**Uniaxial stress of Sn2TeSe (Cm) as a function of strain along [001] under uniaxial stress**

This section finds the strain along [001] under uniaxial stress giving Sn2TeSe (Cm) a uniaxial stress of 0.84 GPa, within 0.08 GPa, using PBEsol calculations in GPAW 26.7.0. Calculations are available only at -1.5, -0.75, +0.75 and +1.5 %.

The first run, at +0.75 %, gives 0.42 GPa. +1.5 % is chosen next. The value so far is too low, and more stretching needs more tensile stress. The run with +1.5 % gives 0.84 GPa. This is within the tolerance, and the search ends.